We want to find the pressure at which GaSbTe2Se (R3m) has a density of 6.535 g/cm³, to within 0.030 g/cm³. The calculations are done with r2SCAN+rVV10 in VASP. For this question, only the settings 0, 1, 2 and 4 GPa are open to us in the runs.

We begin with 0 GPa, which yields 6.178 g/cm³. Known from physics: pressure raises the density. With the current value too low, the search moves to 1 GPa and obtains 6.359 g/cm³. A straight line through the two latest points gives about 2.0 GPa. We run the nearest available setting, 2 GPa, and get 6.518 g/cm³. The result is within the tolerance, which completes the search. In total we made three runs.

The table that follows records each run in turn, in the order of execution.

```
pressure (GPa),density (g/cm³)
0,6.178
1,6.359
2,6.518
```